We require the biaxial strain in the (001) plane that brings the density of CoPtW2P2 (Pmn2_1) to 14.202 g/cm³ (tolerance 0.010 g/cm³). Runs were made with VASP 6.6.1 at the PBE level. The settings that can be calculated are -1.5, -1, -0.5 and 0 %. Values in between cannot be run.

We began at 0 %, which gives 13.983 g/cm³. With the current result too low, the search moves to -0.5 %, because stretching a crystal usually lowers its density. The new value is 14.061 g/cm³. A straight line through the last two runs suggests -1.40 %. The nearest setting that can be used is -1.5 %, giving 14.209 g/cm³. That lies within tolerance, and no further runs are needed.